Screening crystals of space group Pm by their density

The goal is a density of 5.063 g/cm³, within 0.200 g/cm³, found among 13 crystals of space group Pm. The density of each candidate is calculated in turn with PBEsol in VASP.

The table below gives the mean atomic mass of each candidate, which is known beforehand.

| candidate | mean atomic mass (u) |
|---|---|
| Ge2TeS | 76 |
| BaNa4SrCd2Sb4 | 86 |
| ZrHfSiGe | 93 |
| Mg2Ge5SnO8 | 41 |
| YAl2GaN4 | 34 |
| MgZnCd2TeS3 | 67 |
| Cd3HgSeS3 | 89 |
| HfTiN | 80 |
| Si4GeSnN8 | 30 |
| AlGaInSb2As | 88 |
| Zr2Nb2Si3Ge | 66 |
| VPd3Pt2Si3 | 94 |
| ZnAl2GeN4 | 31 |

For crystals of space group Pm, the mean atomic mass and the density have mostly risen together in earlier results. So we pick candidates with that in mind.

For Zr2Nb2Si3Ge, the first candidate, the calculation gives 6.477 g/cm³.

The last result sits above the target. Next comes Mg2Ge5SnO8, with its lower mean atomic mass of 41 u, and it gives 5.093 g/cm³.

That matches 5.063 g/cm³ within the tolerance, so this is our crystal.